The task is to find the pressure at which Ca2Zn3O5 (Immm) has a lattice parameter c of 18.09 Å, within 0.01 Å, using PBE calculations in VASP 6.6.1. The search is confined to 0, 4, 8 and 16 GPa, as these are the only settings at which runs can be made.

To begin with, a calculation at 0 GPa yields 18.19 Å.

The result so far is too high, and physics points the way: pressure usually shortens the lattice parameters. Moving accordingly to 4 GPa gives 18.14 Å.

By a linear estimate from the last two runs, the target lies near 8.0 GPa. The run at 8 GPa, the nearest setting available, gives 18.09 Å.

That meets the target within the tolerance, so no further runs are needed.